Locating a wanted volume per atom among crystals of space group P3m1

This entry searches 11 crystals of space group P3m1 for a volume per atom of 29.240 Å³ within 0.800 Å³, calculating one candidate at a time by PBE+D3(BJ) in VASP.

For every candidate I already have the mean atomic mass, as the following table shows.

```
candidate,mean atomic mass (u)
SnPbP2,97
LiNbO2,33
ZrHfSnSe6,96
ReMo2S6,63
Bi4P2Te5Se,135
CdHgAsBr,117
Nb2Re2Se3S5,80
ScInGeS,66
ScB3As2N6,26
MoSnTe2Se2,105
Ga8TeSe7,77
```

In earlier results for crystals of space group P3m1, crystals with a higher mean atomic mass mostly had a larger volume per atom. I rely on this when picking the next candidate.

The first candidate is ScB3As2N6, and its volume per atom comes out as 11.261 Å³. Since the result lies below the target, I choose a candidate with a higher mean atomic mass. It is MoSnTe2Se2 (105 u), and the result is 24.693 Å³. On a straight line through the last two results the target lies at a mean atomic mass of about 132 u, so I go to Bi4P2Te5Se, which comes nearest among the rest at 135 u. It yields 29.110 Å³. So this is the crystal the search was meant to find.